The minimum direct gap of Bi2S3 (R-3m) is to be brought to 1.184 eV, within 0.010 eV, by choosing the biaxial strain in the (0001) plane. G0W0@PBE calculations in VASP 6.6.1 are used. The crystal structures had been relaxed with r2SCAN+D3(BJ) before these calculations. Runs can be made at -1.5, -0.75, 0, +0.75 and +1.5 % only.

The search starts at 0 %. This gives 1.094 eV. The result is too low. A second run at +0.75 % shows the direction. It gives 1.047 eV.

A straight line through the last two runs reaches the target at about -1.44 %. The nearest available setting is -1.5 %. It gives 1.188 eV. This is within the tolerance, and the search ended.